Which share of In replaced by Al gives YSc4In3N8 (Pm) the wanted lattice parameter c

Question: at which share of In replaced by Al does the lattice parameter c of YSc4In3N8 (Pm) reach 10.3688 Å, within 0.0200 Å? Answered by calculations with PBE in CP2K 2026.2. Settings that can be run are limited to 0, 33.3, 66.7 and 100 %.

First run at 0 %: 10.8522 Å. The starting setting was the end of the available range, and its value was too high. The search can move in one direction only. Next: 66.7 %, giving 10.5220 Å. A linear estimate gives about 98 %. Run at 100 %, nearest possible: 10.3554 Å. The run at 100 % gives 10.3554 Å, which meets the target. Runs made: three runs.